For BaO (rock salt), we look for the pressure that gives a lattice parameter a of 5.4957 Å, to within 0.0040 Å. Each run is a PET-MAD-S 1.6+D3(BJ) calculation in UPET. We can carry out runs at 0, 1, 2 and 4 GPa and at no other settings.

We begin at 0 GPa and obtain 5.5199 Å. So far the value is too high. Physics gives a clear hint here: pressure usually shortens the lattice parameters. Following that hint, we move to 1 GPa and obtain 5.4959 Å. This is within the tolerance, and the search ends here after two runs.